Finding the strain along [100] under uniaxial stress for a target volume per atom in In2Ag9Au (Cmmm)

This search concerns In2Ag9Au (Cmmm) and its volume per atom. The target is 18.06 Å³, with a tolerance of 0.01 Å³. The setting to vary is the strain along [100] under uniaxial stress, and the runs use PET-MAD-S 1.6 in UPET. Calculations are available only at -1.6, -0.8, 0, +0.8 and +1.6 %.

We begin with a run at -0.8 %. This gives 18.02 Å³. The current value is too low. From physics, stretching a crystal usually gives it more volume. The search therefore moves to 0 %. This run gives 18.06 Å³. This meets the target. At 0 %, the value is 18.06 Å³.